I wanted the strain along [001] under uniaxial stress at which TiN (rock salt) has a Fermi velocity of 6.91 ×10⁵ m/s, to within 0.02 ×10⁵ m/s. To find it, I ran PBE in ABINIT 10.8.3. Runs are possible at -3, -1.5, 0, +1.5 and +3 % and at no other settings.

I began with 0 % and got 6.99 ×10⁵ m/s. Since the result is too high and I could not yet tell which way to move, I tried +1.5 %: 6.90 ×10⁵ m/s. That is close enough to 6.91 ×10⁵ m/s, so I ended the search here. If I interpolate between runs, the setting for exactly 6.91 ×10⁵ m/s is about +1.33 %.